### Searching crystals that contain hafnium for a wanted density

Here we have 11 crystals that contain hafnium, and we look for one with a density of 6.5 g/cm³, within 0.2 g/cm³. The density is calculated for one candidate at a time with PBEsol in the unnamed code.

The mean atomic mass is already known for every candidate. Here it is:

| candidate | mean atomic mass (u) |
|---|---|
| Hf3Ta5N8 (Amm2) | 97.02 |
| Sr2HfTiO6 (Pmm2) | 49.76 |
| HfNbVWO8 (Pmmm) | 52.85 |
| HfNb2 (P-3m1) | 121.43 |
| HfTi2TaN4 (I-4m2) | 63.90 |
| KHf2FeO6 (Amm2) | 54.79 |
| HfTi3CrN5 (I4mm) | 44.41 |
| ZrHfV4 (Cm) | 78.91 |
| Hf2PC (R3m) | 99.99 |
| Hf2InAg (P4mm) | 144.92 |
| Hf3VCo4 (Im-3m) | 102.77 |

For crystals that contain hafnium, a higher mean atomic mass mostly goes with a higher density, as earlier results show. That helps us decide which candidate to try. We start with Hf2PC. Its density comes out as 8.8 g/cm³. The value is above the target. We move to a lower mean atomic mass and pick ZrHfV4, with 78.91 u, which gives 8.3 g/cm³. We are above the target, which points to a lower mean atomic mass. The next candidate is KHf2FeO6, with a mean atomic mass of 54.79 u, and it gives 6.6 g/cm³. This is the one we were after, with the target of 6.5 g/cm³ met, and the search ends after three runs.